### K3TaNb2O9 (Amm2): dependence of the band gap on biaxial strain in the (100) plane

Target: a band gap of 3.09 eV (tolerance 0.03 eV) for K3TaNb2O9 (Amm2), adjusted through the biaxial strain in the (100) plane. Method: r2SCAN, VASP 6.6.1. Within this data set, the setting takes the values 0, +1.5, +3 and +4.5 % only.

The first run, at 0 %, gives 2.44 eV.

An end setting was used first and its value is too low. Only one side is left to search, and +3 % comes next, with 2.88 eV.

The last two results, connected by a straight line, meet the target at about +4.4 %. At +4.5 %, the closest available setting, the result is 3.10 eV.

This is within the tolerance, and the search ends after three runs.